## Matching the ionisation energy to a target across films that contain tellurium

One of 14 films that contain tellurium is wanted whose ionisation energy is 4.9 eV within 0.1 eV. The ionisation energy comes from PBEsol runs in SIESTA, one crystal per run. Previous calculations provide the band gap for each candidate, shown in the table.

```
candidate	crystal structure	film	band gap (eV)
LiInTe2(11-20)	P3m1	6.8 Å	1.256
Cd2TeSe(100)	P4/nmm	4.2 Å	0.688
SnPb2Te2Se(10-10)	P-3m1	7.7 Å	0.560
Sn2TeS(010)	Cm	8.5 Å	0.688
HfPt2TeSe5(010)	Cm	3.8 Å	0.487
Ge2TeS(010)	Cm	6.0 Å	0.610
MgCdTe2(11-20)	R3m	9.3 Å	2.024
CdTe(10-10)	P3_121	5.2 Å	0.742
GeTe(001)	rock salt	10.7 Å	0.486
ZnTe(110)	zinc blende	10.7 Å	1.982
Ge2SnTe3(010)	Cm	4.2 Å	0.514
MgTe2(110)	Pa-3	5.0 Å	0.979
YTeF(11-20)	R-3m	4.1 Å	1.845
Mg2Cd3Te5(11-20)	R3m	6.9 Å	1.987
```

Earlier results for films that contain tellurium show that those with a larger band gap mostly have a higher ionisation energy. This guides the choice of candidates.

First run: Mg2Cd3Te5(11-20), giving 5.4 eV. Too high, so next comes a crystal with a smaller band gap: LiInTe2(11-20), at 1.256 eV. It gives 5.3 eV. Since that is too high, Ge2TeS(010), with a smaller band gap of 0.610 eV, is next. Result: 4.8 eV. This crystal is the one sought, and the search ends here.